Here the task is to find, among 12 films with (001) faces, a crystal with an ionisation energy of 3.9 eV, within 0.1 eV. The ionisation energy is calculated in GPAW 26.7.0 with local orbitals with PBEsol, candidate by candidate. Earlier calculations give the band gap of each candidate, as listed below.

| candidate | crystal structure | film | band gap (eV) |
|---|---|---|---|
| ZrO2(001) | Pnma | 9.7 Å | 3.283 |
| TiO2(001) | C2/m | 18.8 Å | 2.434 |
| SnTe(001) | rock salt | 6.3 Å | 0.512 |
| ZrTiO4(001) | C2/m | 13.0 Å | 2.958 |
| SiO2(001) | rutile | 6.7 Å | 2.206 |
| PbSe(001) | rock salt | 15.4 Å | 0.594 |
| TiCu4S4(001) | I-42m | 10.5 Å | 0.869 |
| HfTiO4(001) | C2/m | 12.9 Å | 3.062 |
| HfO2(001) | P2_1/c | 10.4 Å | 3.649 |
| PtP2(001) | Pa-3 | 5.7 Å | 0.512 |
| MgS(001) | rock salt | 12.9 Å | 2.692 |
| AgF(001) | rock salt | 4.9 Å | 0.198 |

Earlier results for films with (001) faces show that those with a larger band gap mostly have a higher ionisation energy. This relation guides the choice among the candidates.

ZrTiO4(001) is taken first, with a result of 6.8 eV.

To bring the value down, a crystal with a smaller band gap is needed. SnTe(001), with 0.512 eV, gives 3.9 eV.

This meets the target: SnTe(001) gives 3.9 eV, close enough to 3.9 eV.